At which biaxial strain in the (0001) plane does the minimum direct gap of Cd4Te3Se (P3m1) come to 0.75 eV, within 0.01 eV? We settle this by calculations with r2SCAN in GPAW. Calculations are available only at the following settings: -2, -1, 0, +1 and +2 %.

We begin at 0 % and obtain 0.81 eV.
Since the result is too high and one point says nothing about the trend, we add a run at +1 %. It gives 0.83 eV.
Following a straight line through the previous two results leads to about −3.0 %, so the next run is at −2 %. It gives 0.75 eV.
This is close enough to 0.75 eV to end the search, which took three runs in total.

For reference, all of the runs discussed so far are collected in the following table in the order in which they were made.

```
strain (%)  minimum direct gap (eV)
0                              0.81
1                              0.83
−2                             0.75
```